# The transverse speed of sound of crystals that contain ruthenium and a search for a chosen value

In this part I wanted to find out which of 10 crystals that contain ruthenium has a transverse speed of sound of 4.00 km/s, within 0.07 km/s. I calculated the transverse speed of sound for one candidate at a time with r2SCAN in VASP. Before calculating anything, I listed the known mean atomic mass of every candidate.

```
candidate           mean atomic mass (u)
LuRu (CsCl type)                     138
In2Ru (Fddd)                         110
Al4Rh3Ru (Im-3m)                      65
GaRu3 (Cu3Au type)                    93
Ni3Ru (Cu3Au type)                    69
AlGaRu2 (Heusler)                     75
RuSbO3 (R3c)                          54
RuWO4 (P-42_1m)                       58
ScRu (CsCl type)                      73
Al2Ru (Cmcm)                          52
```

My choice was guided by a trend in earlier results for crystals that contain ruthenium: those with a higher mean atomic mass mostly have a lower transverse speed of sound.

For GaRu3, the first candidate, I got a transverse speed of sound of 2.11 km/s. Since the result was below the target, I moved to a lower mean atomic mass and tried Al2Ru (52 u), which gave 4.03 km/s. I took this crystal as the answer, having made two runs.